Matching a desired Debye temperature within a set of crystals of three elements

The task is to pick, from 9 crystals of three elements, a crystal with a Debye temperature of 834.79 K within 10.00 K. We calculate the Debye temperature with PBE in the unnamed code, one candidate at a time. The mean atomic mass of each candidate is already known and is listed below.

```json
[
  {"candidate": "Ag2CS3 (Cmc2_1)", "mean atomic mass (u)": 53.99},
  {"candidate": "ZnSiP2 (I-42d)", "mean atomic mass (u)": 38.85},
  {"candidate": "LiAgO (I4/mmm)", "mean atomic mass (u)": 43.60},
  {"candidate": "NaReO4 (I4_1/a)", "mean atomic mass (u)": 45.53},
  {"candidate": "LiAuTe (Fddd)", "mean atomic mass (u)": 110.50},
  {"candidate": "In3AsN2 (I-4m2)", "mean atomic mass (u)": 74.57},
  {"candidate": "Si9Ge3N16 (P1)", "mean atomic mass (u)": 24.81},
  {"candidate": "Al2AsP (Cm)", "mean atomic mass (u)": 39.96},
  {"candidate": "LiNi3C (Pm-3m)", "mean atomic mass (u)": 39.01}
]
```

In earlier results for crystals of three elements, the mean atomic mass and the Debye temperature mostly move in opposite directions, those with a higher mean atomic mass having a lower Debye temperature. We follow this trend in choosing. A first calculation for Ag2CS3 yields a Debye temperature of 174.36 K. Since the result is too low, we move to Si9Ge3N16, whose mean atomic mass of 24.81 u is lower. Its result is 841.27 K. This is the crystal that was sought, so the search ends here.